To pin down the biaxial strain in its plane at which GaS (single layer) had a film height of 4.587 Å, within 0.008 Å, a series of PBE runs was made in GPAW 26.7.0. Only a fixed set of settings was available for the simulations: 0, +1.2, +2.4 and +4.8 %.

The search began at 0 %, which gave 4.671 Å.

The first run had used the setting at one end of the range, and its value came out too high. That left only settings on one side, so the next run used +2.4 %, which gave 4.587 Å. With that, the target of 4.587 Å was met, and the search stopped.